The aim is to find the pressure for which Al3Ga3WO12 (R3) has a mean nearest-neighbour distance of 1.881 Å, with a tolerance of 0.001 Å. Each run is a calculation with PBE in CP2K 2026.2. Results can be looked up for the settings 0, 3, 6 and 9 GPa, but not for any intermediate setting.

Starting at 0 GPa, we obtain 1.902 Å. The value so far is too high. Since pressure usually brings the atoms closer together, the next run moves to 3 GPa, which gives 1.895 Å. A straight line through the last two runs reaches the target at about 9.0 GPa. The nearest setting available is 9 GPa, which gives 1.881 Å. This is within the tolerance, so the search stops here.